For LaP (rock salt), the share of La replaced by Sc giving a Young's modulus of 125 GPa within 3 GPa is located by calculations with PBEsol in VASP. Runs can be performed at 0, 25, 50, 75 and 100 %, and at no other setting.

The first run, at 100 %, gives 168 GPa. The first run used the extreme setting at one end of the available range, and its value was already too high. Only settings on one side of it could therefore bring the value down, and the next run used 75 %, which gave 139 GPa. The last change moved toward the target but fell short, so the next run is at 50 %, further in the same direction. It gives 127 GPa. The result agrees with the target of 125 GPa within the tolerance, so no further runs were made.

The following table summarizes every run described in the text, in the sequence in which it was performed.

```
share replaced (%)	Young's modulus (GPa)
100	168
75	139
50	127
```